Finding the biaxial strain in the (0001) plane that gives BP (wurtzite) a set lattice thermal conductivity at 300 K

At which biaxial strain in the (0001) plane does BP (wurtzite) reach a lattice thermal conductivity at 300 K of 380.69 W/(m K), within 8.00 W/(m K)? PBEsol calculations in GPAW answer this. Only the settings -1, 0, +1 and +2 % are available for runs.

The first run, at 0 %, gives 442.73 W/(m K). This is too high. To find the direction, a second run at +2 % gives 331.50 W/(m K). The last two runs, joined by a straight line, point to about +1.1 %. At +1 %, the closest available, the result is 386.12 W/(m K). The result is close enough to 380.69 W/(m K), so the search is complete after three runs.